## Tuning the density of Ga2In3Sb5 (Cm) by strain along [100] under uniaxial stress

Aim: to find the strain along [100] under uniaxial stress at which the density of Ga2In3Sb5 (Cm) reaches 5.703 g/cm³, within 0.007 g/cm³. Method: PBEsol calculations in VASP 6.6.1. The protocol allows calculations at -2.4, -1.2, 0, +1.2 and +2.4 % and at no intermediate or further settings.

Run 1, at 0 %, gives 5.650 g/cm³. At this stage the result is too low, and stretching a crystal usually lowers its density. Setting −1.2 % is therefore run next. It gives 5.683 g/cm³.

The last two runs, joined by a straight line, place the target at about −1.9 %. At −2.4 %, the nearest setting available, the result is 5.719 g/cm³. No setting meets the tolerance. The target of 5.703 g/cm³ lies between the results for the neighbouring settings −2.4 % and −1.2 %, but neither result is close enough. The nearer is −2.4 %, with 5.719 g/cm³. A straight line between the two results reaches the target at about −1.9 %.